Search over strain along [100] under uniaxial stress for a chosen density in Hf2Au (I4/mmm)

For Hf2Au (I4/mmm), the strain along [100] under uniaxial stress giving a density of 15.610 g/cm³ within 0.006 g/cm³ is sought by calculation (PBEsol, VASP). Available settings for the runs: -2.25, -1.5, -0.75 and 0 %. No other values can be run.

Starting at 0 %, the result is 15.539 g/cm³. The value is too low. Stretching a crystal usually lowers its density, so the search moves to −0.75 %, which gives 15.575 g/cm³.

The last two runs, joined by a straight line, put the target near −1.48 %. At −1.5 %, the nearest setting, the result is 15.614 g/cm³. That meets the target 15.610 g/cm³ within tolerance. Search stopped after three runs.